Screening crystals with the wurtzite structure for a chosen elastic constant C33

Runs with PET-OMAD-S in UPET 0.3.1 are used to find a crystal with an elastic constant C33 of 82 GPa, within 3 GPa. There are 10 crystals with the wurtzite structure to choose from, and they are calculated one at a time. Previous calculations provide the volume per atom of all candidates. The table below lists them.

| candidate | volume per atom (Å³) |
|---|---|
| InAs | 28.274 |
| CdS | 24.753 |
| GaP | 20.104 |
| GaAs | 22.709 |
| MgS | 22.536 |
| InSb | 34.602 |
| ZnS | 19.227 |
| CuBr | 21.802 |
| HgTe | 34.608 |
| AlSb | 29.118 |

Within crystals with the wurtzite structure, the elastic constant C33 is mostly lower where the volume per atom is larger. This rule from earlier results directs the search.

The first candidate is ZnS. Its elastic constant C33 comes out as 145 GPa.

This result is too high. A crystal with a larger volume per atom is therefore next. This is AlSb, with a volume per atom of 29.118 Å³. It gives 104 GPa.

A straight line through the last two results puts the target at a volume per atom of about 34.425 Å³. Among the remaining candidates, InSb comes nearest, at 34.602 Å³. It gives 83 GPa.

The result matches the target of 82 GPa within the tolerance. The search ends with this crystal.